## Finding the biaxial strain in the (001) plane at which K2MnF4 (I4/mmm) reaches a wanted strain normal to the plane

This search targets a strain normal to the plane of −0.772 % (within 0.080 %) for K2MnF4 (I4/mmm), varying the biaxial strain in the (001) plane. All runs use PBEsol in the unnamed code. Runs can be performed at -1, -0.5, +0.5 and +1 %, but not at any intermediate setting.

Our first run is at −0.5 % and gives 0.388 %.

So far the value is too high. We know that a crystal that is stretched in a plane usually gets thinner across it, so the search continues with +1 % and obtains −0.746 %. That result meets the target of −0.772 % within the tolerance, and we stop after two runs.